## Finding the strain along [11-20] under uniaxial stress that gives SiC (R-3m) a wanted transverse strain

Using PBE in the unnamed code, the transverse strain of SiC (R-3m) is calculated at several values of the strain along [11-20] under uniaxial stress until it comes to 0.193 %, within 0.020 %. Possible runs are restricted to the settings -1.6, -0.8, +0.8 and +1.6 %.

Run 1 is at -0.8 %. It gives 0.097 %.
The value so far is too low. Since a crystal that is stretched in one direction usually shrinks across it, the next setting should lie on the side that corrects this, so the next run uses -1.6 %. It gives 0.195 %.
The result falls within the tolerance. No further runs are needed.